For Hf2Au (I4/mmm), we ask which biaxial strain in the (001) plane gives an in-plane stress of 2.03 GPa, with a tolerance of 0.20 GPa, and answer it with PBEsol runs in the unnamed code. Runs can be performed at -1.5, -0.75, +0.75 and +1.5 %, but not at any intermediate setting.

Starting at +0.75 %, we obtain 1.09 GPa. The result so far is too low. Since more stretching needs more tensile stress, we move to +1.5 %, which gives 2.16 GPa. The result falls within the tolerance, and no further runs are needed.